### Screening crystals of space group P4/mmm that contain bromine for a wanted minimum direct gap

Goal: among 12 crystals of space group P4/mmm that contain bromine, find one with a minimum direct gap of 4.33 eV (tolerance 0.10 eV). Each candidate is calculated separately in VASP at the PBE level. Known formation energy values for the candidates, from earlier calculations:

```
candidate	formation energy (eV/atom)
KLiBr2	-1.507
Rb2IBr	-1.665
Cs2BrCl	-1.890
Cs2IBr	-1.729
CsCaIBr2	-1.953
Cs6IBrO2	-1.270
Na6IBrO2	-1.359
CsPbIBr2	-1.304
In2BrCl	-0.748
K2IBr	-1.630
LiAgBrCl	-1.039
K6IBrO2	-1.328
```

For crystals of space group P4/mmm that contain bromine, earlier results link a higher formation energy with a smaller minimum direct gap in most cases. Candidates are picked with this in mind.

1. The first calculation, for Cs6IBrO2, gives 0.32 eV.
2. To bring the value up, CsCaIBr2 is chosen (formation energy -1.953 eV/atom, lower). Result: 4.32 eV.

It meets the target of 4.33 eV. This is the crystal sought.